### Finding the pressure that gives CuScO2 (P-6m2) a desired lattice parameter c

The question here is at which pressure the lattice parameter c of CuScO2 (P-6m2) reaches 4.2149 Å, within 0.0020 Å. Calculations with PBEsol in VASP are used to answer it. Calculations are available only at the following settings: 0, 2.5, 5 and 7.5 GPa.

At 0 GPa, the first run gives 4.2340 Å.

The value so far is too high. Since pressure usually shortens the lattice parameters, the next setting to try is 5 GPa, which gives 4.2160 Å. With that, the target is met within the tolerance, and the search ends.